The transverse speed of sound across crystals that contain oxygen: a search for one value

We search 9 crystals that contain oxygen for a transverse speed of sound of 4.7 km/s, within 0.1 km/s, calculating one candidate at a time with revPBE in the unnamed plane-wave code.

Below we list the mean atomic mass of the candidates, known beforehand.

```
candidate                  mean atomic mass (u)
AlSbO3 (cubic perovskite)                  39.3
AlBiO3 (cubic perovskite)                  56.8
BaTaAlPbO6 (F-43m)                         64.8
ScAlO3 (cubic perovskite)                  24.0
AlRuO3 (cubic perovskite)                  35.2
TaAlPb2O6 (Fm-3m)                          71.8
BaBe3O4 (P-62c)                            28.5
Li3AlGa2O6 (C2/m)                          23.6
Li3Al2GaO6 (C2/m)                          20.0
```

The choice follows a trend seen in earlier results for crystals that contain oxygen. Those with a higher mean atomic mass mostly have a lower transverse speed of sound.

1. The first candidate is Li3AlGa2O6. It gives 4.1 km/s.
2. Since the value lies below the target, we move to a lower mean atomic mass and take Li3Al2GaO6, at 20.0 u. It yields 4.7 km/s.

This is the crystal we are looking for, so the search stops here.